## Working out the biaxial strain in the (001) plane needed for a given density of states near the Fermi level in Sc6AlHgC2 (P4/mmm)

The question was at which biaxial strain in the (001) plane the density of states near the Fermi level of Sc6AlHgC2 (P4/mmm) would reach 0.66 states/eV per atom, within 0.01 states/eV per atom, and we answered it with PBEsol calculations in Quantum ESPRESSO. Only the settings -2.25, -1.5, -0.75 and 0 % are admissible for the calculations.

The first run, at −0.75 %, gave 0.70 states/eV per atom. The value so far was too high. One point could not tell us the direction, so a second run at 0 % was needed, and it gave 0.74 states/eV per atom. A straight line through the last two runs reached the target at about −1.50 %. The nearest setting available was −1.5 %, and it gave 0.66 states/eV per atom. That landed within the tolerance, which ended the search.